Calculations with PBEsol in GPAW are used to find the biaxial strain in the (100) plane at which Si (Cmcm) attains an in-plane stress of −2.6 GPa, to within 0.6 GPa. Calculations are available only at the settings -3, -1.5, +1.5 and +3 %.

At +1.5 %, the initial run gives 2.8 GPa. The value obtained so far is too high. Since more stretching needs more tensile stress, the next run uses −1.5 %, which gives −3.0 GPa.

The result therefore matches the target of −2.6 GPa within the tolerance, and no further runs are needed. An interpolation between the runs gives about −1.29 % for a value of precisely −2.6 GPa.